The question is this. At which biaxial strain in the (001) plane does the density of GeO2 (rutile) reach 6.056 g/cm³, within 0.010 g/cm³? We answer it with calculations using rigid-ion Morse in LAMMPS 22 Jul 2025. The choice is restricted. Runs are possible at -1.6, -0.8, 0, +0.8 and +1.6 %, and not at values in between.

A first calculation at 0 % gives 6.159 g/cm³. Here the result is too high. Since stretching a crystal usually lowers its density, we can tell where to look rather than guess. The next run uses +1.6 %, and it yields 6.024 g/cm³. The runs at 0 % and +1.6 % bracket the target. A run at +0.8 %, which lies between them, gives 6.091 g/cm³. No setting gives a result within the tolerance. The target, 6.056 g/cm³, lies between the results for the neighbours +0.8 % and +1.6 %. The closer of these is +1.6 %, at 6.024 g/cm³. If we interpolate linearly, the target would be reached at about +1.22 %.